**Searching crystals of space group P-43m for a target elastic constant C44**

For 10 crystals of space group P-43m, PET-OMat-S calculations in UPET determine the elastic constant C44 one crystal at a time until one matches 71.6 GPa within 3.0 GPa. Earlier calculations supply these values of the formation energy for the candidates:

```
candidate,formation energy (eV/atom)
Cd4TeSe3,-0.575
Na3CaYS4,-1.365
Si5Sn3,0.148
V4Ni4Si3Sn,-0.260
Si7C,0.161
LiAg3Cl4,-0.938
RbK3Na4Se4,-1.023
MgCd3Te4,-0.567
Na3CaYSe4,-1.288
Mg3Ag2Te4,-0.593
```

The search draws on a trend from earlier results: crystals of space group P-43m with a higher formation energy mostly have a higher elastic constant C44.

Mg3Ag2Te4 comes first and gives an elastic constant C44 of 9.3 GPa.

That is too low, so the next candidate has a higher formation energy: Si5Sn3, at 0.148 eV/atom. It gives 47.0 GPa.

The result falls short of the target. We pick Si7C, with a higher formation energy of 0.161 eV/atom, and obtain 79.6 GPa.

After three runs, the search stops with no crystal found. The results and the search rule place the formation energy of the wanted crystal between 0.148 eV/atom and 0.161 eV/atom. No untried candidate lies in this interval. The nearest value comes from Si7C, with 79.6 GPa.